Among 12 crystals of space group I-4m2 that contain phosphorus, we seek one whose band gap is 0.89 eV, within 0.20 eV. Calculations with PBE in Quantum ESPRESSO check the candidates one at a time. These calculations start from structures that were already relaxed with PBEsol.

The table below gives the mean atomic mass of each candidate, which is known in advance.

\begin{tabular}{lr}
\hline
candidate & mean atomic mass (u) \\
\hline
Al5SbAs2P2 & 46.8 \\
Ga2InP3 & 57.9 \\
In5As2P3 & 81.7 \\
Al5As2P3 & 37.8 \\
Ga2InAsP2 & 65.2 \\
In5SbAs2P2 & 90.8 \\
Al2InAsP2 & 50.9 \\
AlGa2P3 & 43.2 \\
Lu2AsPO8 & 48.7 \\
Al2In3P5 & 55.3 \\
LaYP2O8 & 34.8 \\
InB2AsP2 & 45.6 \\
\hline
\end{tabular}

For crystals of space group I-4m2 that contain phosphorus, earlier results point one way. When the mean atomic mass is higher, the band gap is mostly smaller. That helps decide which candidate to try. The search begins with Al2InAsP2. The calculation gives 1.54 eV. That is too high. So the next crystal should have a higher mean atomic mass. We pick Ga2InP3, with 57.9 u. It gives 1.22 eV. A straight line through the last two results puts the target at a mean atomic mass of about 65.1 u. Of the crystals left, Ga2InAsP2 comes closest, at 65.2 u. It gives 0.78 eV. That matches the target of 0.89 eV. The search ends here, after three runs.